Runs with PET-MAD-S 1.6 in UPET 0.3.1 are used to find a crystal with a Young's modulus of 318.7 GPa, within 10.0 GPa. There are 15 crystals that contain germanium to choose from, and they are calculated one at a time. Earlier calculations give the volume per atom for every candidate. They are listed below.

```
candidate  structure  volume per atom (Å³)
Ge2Sn9C         P3m1                30.570
Ru2SiGe         P2_1                13.753
HfGeO4          Cmmm                10.915
GePb5C4          R3m                21.238
Ti2SiGe       P2_1/m                15.406
Si7GeSn4          Cm                24.937
Ge5Te4S           Cm                26.695
Si3Ge4Sn3        R3m                25.471
Ge3Sn2C         Imm2                22.092
SiGe              R3                19.419
Zr3GeSnC3        R3m                17.640
TiVGe4          F222                15.044
Ge3Sn5C2          Cm                22.742
GeSnPb2C2       P3m1                21.585
W2SiGe3         Amm2                14.595
```

The choice of candidates is guided by earlier results. For crystals that contain germanium, those with a larger volume per atom mostly have a lower Young's modulus.

The first run is for Ru2SiGe. It gives 180.0 GPa.

The value is below the target. The next candidate should have a smaller volume per atom. HfGeO4 has 10.915 Å³, and it gives 324.8 GPa.

The target of 318.7 GPa is reached within the tolerance. This crystal is the answer, found after two runs.